This section follows a search for the share of Hg replaced by Zn that gives Cd4Hg2Se5S (Cm) a lattice parameter c of 10.1928 Å, within 0.0100 Å, the lattice parameter c being calculated with PET-OMat-S+D3(BJ) in UPET. At our disposal are runs at the settings 0, 25, 50, 75 and 100 % and at no others, and it is within this set that the answer has to be found.

At 100 %, the starting point, the result is 10.0015 Å. The search began at an end of the available settings, where the result proved too low. With every remaining option on the opposite side, the natural next step was 75 %, and it produced 10.0544 Å. A linear estimate from the last two results places the target at about 10 %, so the next run is made at 0 %, the closest setting available, and gives 10.2695 Å. Taking the last two results as lying on a straight line gives an estimate of about 27 % for the target. The closest setting available is 25 %, where the calculation gives 10.1880 Å. This lies within the tolerance, and the search ends here.